# The strain normal to the plane of Si3SnO8 (Immm) as a function of biaxial strain in the (010) plane

This search seeks the biaxial strain in the (010) plane for which Si3SnO8 (Immm) has a strain normal to the plane of -1.884 %, with a tolerance of 0.200 %. Each run is a rigid-ion Morse calculation performed in LAMMPS. Calculations are available only at the following settings: -3, -1.5, +1.5 and +3 %.

Starting at +1.5 %, one obtains -1.204 %. So far the value is too high. It is known that a crystal that is stretched in a plane usually gets thinner across it. The search therefore moves to +3 %, and the result is -2.305 %. The adjacent settings +1.5 % and +3 % enclose the target of -1.884 % between their results, and no further setting lies between them. Neither result is within the tolerance. The closest result is that of +3 %, -2.305 %, and a straight line between the two reaches the target near +2.4 %.